The question is which pressure brings the minimum direct gap of Ca3HfTiO7 (I4mm) to 2.181 eV, within 0.006 eV. Runs with PBEsol in VASP are used to find it. The search is restricted to 0, 4, 8, 12 and 16 GPa, since runs are possible at these settings alone.

The search begins at 0 GPa, which gives 2.009 eV. The first run was made at an extreme setting. Its result was too low. This left only the settings on one side as candidates. The next choice was 8 GPa, which gave 2.126 eV. A linear estimate from the last two results points to about 11.8 GPa. The run at 12 GPa, the closest available setting, gives 2.165 eV. The change was in the right direction but insufficient. The search continues at 16 GPa, which yields 2.194 eV. The settings 12 GPa and 16 GPa are adjacent in the available range. The target, 2.181 eV, falls between their results. Neither result is within the tolerance, so no setting meets the target. The nearest result comes from 16 GPa and is 2.194 eV. Linear interpolation between the two places the target at about 14.2 GPa.